This memo tracks a search over 13 crystals of space group Imm2 that contain arsenic. Target Young's modulus: 188.8 GPa, within 4.0 GPa. Runs use PBEsol in VASP 6.6.1, one crystal at a time. From earlier calculations, the mean nearest-neighbour distance of every candidate is known. It is listed below.

```
candidate,mean nearest-neighbour distance (Å)
In3SbAsP,2.64
Ga3SbAsP,2.46
Ga3Sb2As,2.52
Ga2In3As2P3,2.48
AlB2As3,2.14
Ga3AsP2,2.37
AlGaInAs3,2.49
Ga3As2P,2.39
Al4GaAs5,2.46
Al3BiAs2,2.50
B3SbAsP,2.06
GaIn2AsP2,2.44
Al3SbAsP,2.47
```

In earlier results for crystals of space group Imm2 that contain arsenic, mean nearest-neighbour distance and Young's modulus mostly move in opposite directions. A larger mean nearest-neighbour distance points to a lower Young's modulus. The next candidate is picked on that basis. The first run is on B3SbAsP. It gives 270.5 GPa. Too high. Next is a crystal with a larger mean nearest-neighbour distance: Ga3As2P, at 2.39 Å. It gives 115.3 GPa. The result is below target. We move to a smaller mean nearest-neighbour distance and pick AlB2As3 (2.14 Å). Result: 186.7 GPa. That matches the target of 188.8 GPa. This is the crystal sought.